Screening crystals of space group R-3m by maximum zone-centre phonon frequency without LO shift

Here the task is to find, among 11 crystals of space group R-3m, a crystal with a maximum zone-centre phonon frequency without LO shift of 214 cm⁻¹, within 20 cm⁻¹. The maximum zone-centre phonon frequency without LO shift is calculated in UPET with PET-OMat-S, candidate by candidate. The following table gives the known mean atomic mass of every candidate.

```
candidate   mean atomic mass (u)
Sc4InN5                     36.5
ScAl2GaN4                   28.1
Sn6BiAs3                   114.6
LaTlSe2                    125.3
Li2HCl                      12.6
TiNbAl2Co4                  53.8
NaRuO2                      39.0
CoNiRu2                     79.9
Ga2CuPt4Re                 146.2
CaPd4O8                     45.7
Cd5Se4S                     91.0
```

Earlier results for crystals of space group R-3m show that those with a higher mean atomic mass mostly have a lower maximum zone-centre phonon frequency without LO shift. This relation guides the choice among the candidates. First, LaTlSe2 is calculated. Its maximum zone-centre phonon frequency without LO shift comes out as 147 cm⁻¹. Too low a result calls for a lower mean atomic mass. The choice falls on Sn6BiAs3, whose mean atomic mass is 114.6 u, and it gives 114 cm⁻¹. Contrary to the rule of thumb, the result for Sn6BiAs3 moved away from the target. The mean atomic mass does not settle the matter, so further candidates follow. To raise the value, a crystal with a lower mean atomic mass is needed. Cd5Se4S, with 91.0 u, gives 208 cm⁻¹. This crystal meets the target, and the search ends after three runs.